This search covers 8 crystals that contain platinum. The target is a formation energy of -1.202 eV/atom, within 0.020 eV/atom. r2SCAN+D3(BJ) calculations in GPAW 26.7.0 are run for one candidate at a time.

Earlier calculations give the mean nearest-neighbour distance for every candidate. The following table lists them.

```json
[
  {"candidate": "VPt2Te3Se3", "structure": "P3m1", "mean nearest-neighbour distance (Å)": 2.59},
  {"candidate": "TaPt2Te3Se3", "structure": "P3m1", "mean nearest-neighbour distance (Å)": 2.61},
  {"candidate": "PtWTe4", "structure": "P2_1/m", "mean nearest-neighbour distance (Å)": 2.69},
  {"candidate": "PtTeSe", "structure": "P3m1", "mean nearest-neighbour distance (Å)": 2.60},
  {"candidate": "NbPt2Te3Se3", "structure": "P3m1", "mean nearest-neighbour distance (Å)": 2.62},
  {"candidate": "HfPtS4", "structure": "P3m1", "mean nearest-neighbour distance (Å)": 2.46},
  {"candidate": "TiPtSe3S", "structure": "P3m1", "mean nearest-neighbour distance (Å)": 2.49},
  {"candidate": "ZrPtSe2S2", "structure": "Pm", "mean nearest-neighbour distance (Å)": 2.47}
]
```

For crystals that contain platinum, earlier results link the mean nearest-neighbour distance and the formation energy. Where the mean nearest-neighbour distance is larger, the formation energy is mostly higher. This guides the selection. The first candidate is VPt2Te3Se3. Its formation energy comes out as -0.490 eV/atom. Too high, so we move to a smaller mean nearest-neighbour distance. The candidate is ZrPtSe2S2, at 2.47 Å. The calculation yields -1.039 eV/atom. The target is lower than this result. A candidate with a smaller mean nearest-neighbour distance is therefore chosen. HfPtS4, at 2.46 Å, gives -1.198 eV/atom. This crystal meets the requirement. The search ends after three runs.